This section describes a search for the strain along [110] under uniaxial stress that brings the transverse strain of MgZnO2 (P4/mmm) to -0.8 %, within a tolerance of 0.1 %. All runs used PBEsol in VASP 6.6.1. Runs could be performed only at -3, -1.5, +1.5 and +3 %.

At -1.5 %, the first calculation yields 0.5 %. Our value is too high. We know that a crystal that is stretched in one direction usually shrinks across it, so the next setting to try is +1.5 %, and it yields -0.4 %. A straight line through the last two runs reaches the target at about +2.8 %. The nearest available setting is +3 %, which gives -0.8 %. This is within the tolerance, so the search is complete.

All of the runs described in this section are summarized below, in the sequence in which they were performed.

| strain (%) | transverse strain (%) |
|---|---|
| -1.5 | 0.5 |
| 1.5 | -0.4 |
| 3 | -0.8 |